## Finding a crystal with a set effective hole mass among crystals of two elements

We searched 12 crystals of two elements for one with an effective hole mass of 0.543 mₑ (within 0.040 mₑ). Candidates were calculated one after another with PBEsol in the unnamed code. The minimum direct gap of each candidate was already known from earlier calculations and is listed below.

| candidate | structure | minimum direct gap (eV) |
|---|---|---|
| Mg3As2 | Pn-3m | 0.7 |
| Cu2S | P4_32_12 | 1.0 |
| SiS2 | C222_1 | 2.6 |
| Si13Ge | R3 | 1.3 |
| BN | zinc blende | 8.8 |
| TiO2 | fluorite | 1.8 |
| KH | rock salt | 3.3 |
| YS2 | C2/m | 2.0 |
| CdS | zinc blende | 1.0 |
| SiGe5 | Imm2 | 0.5 |
| ZnS | zinc blende | 2.1 |
| Li2O | antifluorite | 5.3 |

Earlier results for crystals of two elements showed that those with a larger minimum direct gap mostly have a larger effective hole mass. This guided the choice of candidates. We started with YS2, which gave 1.065 mₑ. The value was above the target. We moved to a smaller minimum direct gap and took SiGe5 (0.5 eV), which gave 0.061 mₑ. The last two results, on a straight line, pointed to a minimum direct gap of about 1.2 eV. Among those left, Si13Ge (1.3 eV) was nearest. Its result was 0.211 mₑ. The result fell short of the target, so we went to TiO2, whose minimum direct gap of 1.8 eV is larger. It gave 0.570 mₑ. This crystal met 0.543 mₑ, which ended the search after four runs.